**Finding a crystal with a chosen shear modulus among crystals that contain yttrium**

Among 10 crystals that contain yttrium, we search for one with a shear modulus of 63 GPa within 2 GPa, calculating each candidate separately with PET-OMat-S in UPET 0.3.1. The volume per atom of each candidate is known from earlier calculations and is listed in the table below.

| candidate | structure | volume per atom (Å³) |
|---|---|---|
| YCoS3 | cubic perovskite | 17.92 |
| YRh | CsCl type | 20.21 |
| YBi | rock salt | 31.86 |
| YSc2In3N6 | C2 | 12.84 |
| YSc2Ga2N5 | R3m | 11.45 |
| YSb | rock salt | 29.91 |
| GdYGe2 | Amm2 | 23.47 |
| Y2CdPdSn4 | P4/mmm | 23.78 |
| YSb | zinc blende | 42.09 |
| CsYZn8 | C2/m | 24.78 |

For crystals that contain yttrium, earlier results show that a larger volume per atom mostly goes with a lower shear modulus, and the choice of candidates followed this trend. YCoS3 is calculated first, with a result of 9 GPa. The value lies below the target. The next candidate, YSc2Ga2N5, has a smaller volume per atom of 11.45 Å³ and gives 62 GPa. The result matches the target of 63 GPa within the tolerance, so this crystal is the one sought.